The aim is to find the biaxial strain in the (001) plane at which Si5GeN8 (Pm) has a volume per atom of 10.66 Å³, within 0.02 Å³. Each run is a PET-OMAD-S+D3(BJ) calculation in UPET. The available settings are -3, -2, -1 and 0 %, and runs at any other setting are not possible.

At -2 %, the result is 10.38 Å³.

Stretching a crystal usually gives it more volume. With the value too low, -1 % is the next setting, and it yields 10.51 Å³.

The last two results, joined by a straight line, reach the target at about +0.2 %. At 0 %, the nearest available setting, the result is 10.65 Å³.

This matches the target within tolerance. Three runs in total.